Searching films with (110) faces for a wanted electron affinity

This search covers 14 films with (110) faces. The goal is an electron affinity of 3.319 eV, within 0.100 eV. Candidates are calculated one at a time with r2SCAN in GPAW 26.7.0.

The band gap of each candidate was calculated earlier. The next table gives these values.

```
candidate	crystal structure	film	band gap (eV)
K2SiF6(110)	Fm-3m	5.7 Å	7.9
TlBi(110)	zinc blende	4.8 Å	0.5
InN(110)	zinc blende	14.1 Å	0.4
CuInS2(110)	I-42d	9.7 Å	0.9
ZnTe(110)	zinc blende	12.8 Å	2.2
HgCdTe2(110)	Pmc2_1	4.0 Å	1.6
Al4CO4(110)	Cmc2_1	9.6 Å	0.3
H4BrN(110)	P-43m	5.6 Å	4.5
TaAlO4(110)	I4_1md	6.9 Å	3.9
Ge(110)	Ia-3	9.8 Å, H-capped	0.2
Li3ICl2(110)	I4/mmm	5.5 Å	5.8
BaWO4(110)	I4_1/amd	11.3 Å	4.7
Cs2NaInCl6(110)	Fm-3m	7.4 Å	3.9
Al3As2P(110)	–	12 Å, P at the surface	1.4
```

Earlier data on films with (110) faces help here. In these, the electron affinity is mostly smaller where the band gap is larger. This tells us which candidate to try.

The first calculation is for H4BrN(110). It gives 1.491 eV. This is too low. So we pick a crystal with a smaller band gap: CuInS2(110), with 0.9 eV. It gives 4.324 eV. A linear estimate from the last two results points to a band gap near 2.2 eV. The closest remaining candidate is ZnTe(110) (2.2 eV). The result is 3.259 eV. This is the crystal we were looking for. The search stops here.